We look for the pressure at which CaZn2O3 (P3m1) has a lattice parameter a of 3.297 Å, within 0.006 Å, and run rigid-ion Morse calculations in LAMMPS to find it. The data set contains runs at 0, 3, 6 and 12 GPa only.

We start at 0 GPa and obtain 3.335 Å. Because the value is too high and pressure usually shortens the lattice parameters, the search chooses 6 GPa next. That run returns 3.264 Å. A linear estimate from the last two runs puts the target near 3.2 GPa. We run at 3 GPa, the closest setting available, and obtain 3.298 Å. The target, 3.297 Å, is reached within the tolerance, and the search stops.